Calculations with PBEsol in Quantum ESPRESSO determine which pressure brings the minimum direct gap of AlAgTe2 (I-42d) to 1.21 eV, within 0.02 eV. Only the settings 0, 1.5, 3 and 4.5 GPa are accessible to the calculations.

Starting point: 0 GPa, with a result of 1.09 eV. The first run used the outermost setting and gave a value that is too low. Only settings on one side remain, so the next run uses 1.5 GPa. It gives 1.20 eV. That lies within the tolerance, so no further run is needed. Total: two runs.